Which of 10 crystals that contain cadmium has a minimum direct gap of 1.78 eV, within 0.04 eV? The minimum direct gap is calculated with HSE06@PBE in GPAW 26.7.0, one candidate at a time. Before these calculations, the structures had already been relaxed with PBE.

We already know the mean atomic mass of all candidates. Here it is:

| candidate | structure | mean atomic mass (u) |
|---|---|---|
| ZnIn4CdO8 | F-43m | 55 |
| MgCd2S3 | P3m1 | 58 |
| Mg2Cd4SeS5 | P3m1 | 61 |
| MgCd3S4 | Amm2 | 61 |
| CdHgC2O6 | R-3 | 43 |
| Mg2CdHgSe4 | Pmm2 | 85 |
| MgCdTe2 | P-4m2 | 98 |
| ZnCd3Se4 | Cm | 90 |
| Al4CdSnO8 | F-43m | 33 |
| Zn3CdTe4 | P3m1 | 102 |

Past calculations on crystals that contain cadmium point to a trend. A higher mean atomic mass mostly comes with a smaller minimum direct gap. This guides the choice of candidates.

1. The search opens with MgCd2S3. Its minimum direct gap is 2.41 eV.
2. That is too high, so the next candidate should have a higher mean atomic mass. The choice is Mg2CdHgSe4, whose mean atomic mass is 85 u. It gives 1.76 eV.

That makes this crystal the answer. It took two runs to find it.